## Which of the crystals that contain oxygen has the wanted minimum direct gap

Here the question is which of 11 crystals that contain oxygen gives a minimum direct gap of 3.576 eV. A deviation of 0.200 eV is allowed. The minimum direct gap is calculated candidate by candidate, using GLLB-SC in GPAW 26.7.0. These calculations used fixed structures. They had been relaxed earlier with r2SCAN+D3(BJ). Each candidate comes with a known mean atomic mass. The values are listed here.

```
candidate         mean atomic mass (u)
CdSnO2 (P4mm)                       66
ScHO2 (Cmc2_1)                      19
Bi2O3 (Fd-3m)                       93
AgCNO (Cmcm)                        37
AsPO4 (Pnma)                        28
MgH2O2 (P-3m1)                      12
RuO4 (C2/c)                         33
PtO2 (CdI2 type)                    76
CdH2O2 (P-3m1)                      29
AgNO2 (Imm2)                        38
ZnSn5O6 (Pmm2)                      63
```

Earlier results cover crystals that contain oxygen. In them, the minimum direct gap is mostly smaller where the mean atomic mass is higher. This helps decide which candidate to try.

Start with ScHO2. The calculation gives 7.735 eV.

Too high. The next candidate needs a higher mean atomic mass. That is ZnSn5O6, at 63 u. Its result is 1.806 eV.

The result is below the target. A crystal with a lower mean atomic mass is needed. AgNO2 has a mean atomic mass of 38 u, and it gives 2.899 eV.

A linear estimate from the last two results gives a mean atomic mass of about 23 u. AsPO4 is nearest among those left. Its mean atomic mass is 28 u, and it gives 7.740 eV.

Use a straight line through the two latest results. It suggests a mean atomic mass of about 37 u. The nearest candidate left is AgCNO, at 37 u. It gives 3.703 eV.

That is close enough to 3.576 eV. So this crystal is the answer. It took five runs.